## Minimum direct gap of BiSbTe3 (single layer) as a function of biaxial strain in its plane

This search seeks the biaxial strain in its plane at which the minimum direct gap of BiSbTe3 (single layer) equals 0.948 eV within 0.006 eV, computed with PBEsol in VASP 6.6.1. Calculations are available only at -3, -1.5, 0, +1.5 and +3 %.

A first calculation at 0 % yields 1.002 eV.

Since the result is too high and a single run fixes no direction, +1.5 % is tried next and gives 0.948 eV.

This meets the target of 0.948 eV within tolerance, ending the search after two runs.